Calculations with r2SCAN in the unnamed plane-wave code show at which share of Al replaced by Ga the band gap of AlN (wurtzite) comes to 3.05 eV, within 0.20 eV. We can compute results at 0, 25, 50, 87.5 and 100 %, and at no other setting.

We start at 25 %. The result is 4.15 eV.

This value is too high. With only one run, the direction is open. A second run at 87.5 % gives 2.64 eV.

The target lies between the results at 25 % and 87.5 %. The next run is at 50 %, between the two. It gives 3.56 eV.

Between the neighbouring settings 50 % and 87.5 %, the result passes the target of 3.05 eV. Neither result is within the tolerance. The closest value is 2.64 eV, from 87.5 %. A straight line between the two points meets the target at about 71 %.